# Target minimum direct gap of YScAl2O6 (P-3m1): search over pressure

Calculations with PBEsol in FLEUR MaX-R8.1 were used to determine the pressure at which the minimum direct gap of YScAl2O6 (P-3m1) reaches 4.34 eV, within 0.02 eV. The crystal structures had been relaxed with PBE before these calculations. No settings other than 0, 2.5, 5 and 10 GPa were considered in the calculations.

First, a run at 0 GPa is performed, giving 4.00 eV.
A value that was too low was obtained in the first run, which used one of the two extreme settings. The remaining candidates all lay on one side, and 2.5 GPa was taken next. The result was 4.09 eV.
The last two runs, joined by a straight line, place the target at about 9.4 GPa. At 10 GPa, the nearest setting available, 4.33 eV is obtained.
This value lies within the tolerance, so the search was concluded after three runs.